Among 10 crystals that contain aluminium, a crystal with a formation energy of −0.4940 eV/atom, within 0.0600 eV/atom, was sought. Candidates were calculated one after another using PBE in Quantum ESPRESSO 7.5. For each candidate, volume per atom was available from earlier calculations and is shown here.

| candidate | structure | volume per atom (Å³) |
|---|---|---|
| Al3Cu3N2F6 | P-4m2 | 10.86 |
| LaYAl2O6 | I-42m | 10.79 |
| AlBiTeO2 | I4mm | 19.82 |
| Al4SbAs3 | R3m | 25.05 |
| AlPb3 | P-6m2 | 28.76 |
| AlAgRhRu | F-43m | 14.80 |
| AlB5N6 | R3 | 6.68 |
| AlBiAsP | P3m1 | 28.35 |
| MnAl4Ag | I4/mmm | 17.62 |
| AlCoAg | I4mm | 13.99 |

The choice was guided by earlier results for crystals that contain aluminium: in most of them, a larger volume per atom came with a higher formation energy. The search began with AlCoAg, whose formation energy came out as −0.0788 eV/atom. The result was above the target, so the next candidate had a smaller volume per atom. This was LaYAl2O6 (10.79 Å³), which gave −3.2540 eV/atom. The result was below the target, so the next candidate had a larger volume per atom. This was Al3Cu3N2F6 (10.86 Å³), which gave −1.6223 eV/atom. Outcome of the search: no match. Following the results and the rule used to choose candidates, the volume per atom of the wanted crystal was expected to lie between 10.86 Å³ and 13.99 Å³. No untried candidate was in that window. The closest value, −0.0788 eV/atom, came from AlCoAg.